In this example we search 12 crystals of space group P4/mmm for one with a formation energy of -0.815 eV/atom, within 0.090 eV/atom. Each candidate's formation energy is calculated in turn with r2SCAN in VASP. From earlier calculations we already know the mean nearest-neighbour distance of each candidate:

| candidate | mean nearest-neighbour distance (Å) |
|---|---|
| TiTaSn2O6 | 2.13 |
| ZrAl2PbO6 | 1.99 |
| TaCo2Ru | 2.62 |
| FeSi2 | 2.34 |
| HfNbW2Mo4 | 2.77 |
| TaRuCN | 2.17 |
| TiNbCo6 | 2.51 |
| NbZnAu6 | 2.81 |
| SrCo3O4 | 2.04 |
| RbZn4As3 | 2.65 |
| W3MoO12 | 1.90 |
| Ti2AlBiO6 | 2.10 |

Among crystals of space group P4/mmm, a larger mean nearest-neighbour distance has mostly gone with a higher formation energy in earlier results, and this helps us decide what to try next.

We start with TaRuCN, whose formation energy comes out as -0.117 eV/atom.

We are above the target, so we go to ZrAl2PbO6, whose mean nearest-neighbour distance is smaller at 1.99 Å. This gives -2.817 eV/atom.

If we draw a straight line through the last two results, the target falls at a mean nearest-neighbour distance of roughly 2.12 Å. The closest remaining candidate is TiTaSn2O6 (2.13 Å), which gives -2.285 eV/atom.

Here the search finishes, and it has not turned up the crystal we wanted. Based on our results and on the rule used to choose candidates, a mean nearest-neighbour distance between 2.13 Å and 2.17 Å would be expected, but none of the candidates still untried has one. Of everything we computed, TaRuCN's value of -0.117 eV/atom was the closest.